# Solving for the biaxial strain in the (001) plane at which TiO2 (I4_1/amd) reaches a target maximum zone-centre phonon frequency without LO shift

We seek the biaxial strain in the (001) plane at which TiO2 (I4_1/amd) has a maximum zone-centre phonon frequency without LO shift of 621.56 cm⁻¹, within 4.00 cm⁻¹. The calculations use PBEsol in VASP. The available settings are -3, -2, -1 and 0 %. No others can be used.

A run at −1 % comes first. It returns 645.35 cm⁻¹. The value is too high. With one run, the direction is unclear. We add a run at 0 %, with result 621.58 cm⁻¹. The target of 621.56 cm⁻¹ is met within the tolerance. The search stops here.